### Finding the biaxial strain in the (0001) plane that gives LaGaO3 (R-3c) a chosen maximum zone-centre phonon frequency without LO shift

The aim is to find the biaxial strain in the (0001) plane that brings the maximum zone-centre phonon frequency without LO shift of LaGaO3 (R-3c) to 718.82 cm⁻¹, to within 4.00 cm⁻¹. Each run is a calculation with PET-OMAD-S+D3(BJ) in UPET 0.3.1. Calculations are available only at -1.2, 0, +1.2 and +2.4 %.

A first run at 0 % yields 692.85 cm⁻¹. That is too low. To find out which way the value moves, a second run is made at +1.2 %, and it gives 663.67 cm⁻¹. A linear estimate from the two latest runs gives about −1.1 %. Running at −1.2 %, the closest available setting, yields 718.92 cm⁻¹. That is close enough to the target of 718.82 cm⁻¹, and the search stops here.